Adjusting biaxial strain in the (001) plane to reach a chosen minimum direct gap in V2WO8 (Cmm2)

I wanted to find the biaxial strain in the (001) plane at which the minimum direct gap of V2WO8 (Cmm2) reaches 1.359 eV, within 0.008 eV, using AM05 calculations in SIESTA 5.4.2. The crystal structures were relaxed beforehand with r2SCAN. In this setup, runs are possible only at -1, -0.5, 0, +0.5 and +1 %.

I began with a run at 0 %, which gave 1.374 eV. The value is above the target. To find the direction, I tried +0.5 %, which gave 1.332 eV. I found no setting that gives 1.359 eV within the tolerance. The settings 0 % and +0.5 % are adjacent, and their results lie on either side of the target without reaching it. Of the two, 0 % comes closest with 1.374 eV. Interpolating linearly, the target would be reached at about +0.18 %.